At which pressure does the density of ZrTiGe2 (Pmmn) come to 6.764 g/cm³, within 0.020 g/cm³? To answer this, PET-OMat-S calculations are run in UPET at several settings. No run can be made at settings other than 0, 3, 6 and 9 GPa.

The starting point is 0 GPa, and the result there is 6.606 g/cm³. Because pressure raises the density, and the value so far is too low, the workflow moves to 3 GPa. This run gives 6.776 g/cm³. This value matches 6.764 g/cm³ within the tolerance, which ends the search. If the results are interpolated, the setting for exactly 6.764 g/cm³ comes out at about 2.79 GPa.